This page records a search for the strain along [001] under uniaxial stress at which the density of ZnGeN2 (Pna2_1) comes to 6.071 g/cm³, with a tolerance of 0.007 g/cm³. All runs use PBEsol in VASP. Only the settings -1, 0, +1 and +2 % are available for runs.

The search begins with a run at 0 %, giving 6.085 g/cm³.
As stretching a crystal usually lowers its density, and the result so far is too high, +2 % is tried next. It yields 6.011 g/cm³.
Between 0 % and +2 % the result crosses the target, so we run at +1 %, which sits between the two. This yields 6.049 g/cm³.
Since 0 % and +1 % are next to each other among the settings and the target of 6.071 g/cm³ lies between their results, there is nothing further to try. Neither is within the tolerance. The nearer result is 6.085 g/cm³, for 0 %, and a straight line between the two reaches the target at about +0.4 %.